For Hg5Se2S3 (R3m), I searched for the biaxial strain in the (0001) plane that gives a mean nearest-neighbour distance of 2.6145 Å within 0.0010 Å, using calculations with MACE-MPA-0+D3(BJ) in MACE. My calculations are limited to the settings -1, 0, +1 and +2 %.

For a starting point I chose -1 %. This gave 2.5868 Å. The value so far was too low. Since stretching a crystal usually moves its atoms apart, I moved to 0 %, which gave 2.5963 Å. From a linear estimate based on the last two runs, the target should be at about +1.9 %. I ran the closest available setting, +2 %, and got 2.6147 Å. That is close enough to the target of 2.6145 Å, and the search ended after three runs.